At which biaxial strain in the (100) plane does the mean nearest-neighbour distance of ZrHf3O8 (P-4m2) equal 2.067 Å, within 0.001 Å? Calculations with SevenNet-0 in SevenNet settle it. Only 0, +1, +2 and +3 % can be used. Other settings are not available for runs.

The opening run uses 0 %. It yields 2.072 Å. The first run used the setting at one end of the range. Its value was too high. Only settings on one side remain. The next run uses +1 %. It gives 2.067 Å. This is within the tolerance. The search ends.